For In4SbAs2P (Pmm2), we look for the share of In replaced by Al at which the lattice parameter c equals 6.12 Å within 0.02 Å. Each run uses PBE in VASP. The calculations cover only the settings 0, 25, 50, 75 and 100 %.

We begin at 100 % and obtain 5.78 Å. With the first run at the outermost setting and its value too low, all remaining settings lie on a single side. The calculation therefore continues with 75 %, which yields 5.91 Å.

A straight line through the last two runs reaches the target at about 35 %. The nearest available setting is 25 %, and it gives 6.11 Å. This lies within the tolerance, and the search ends after three runs.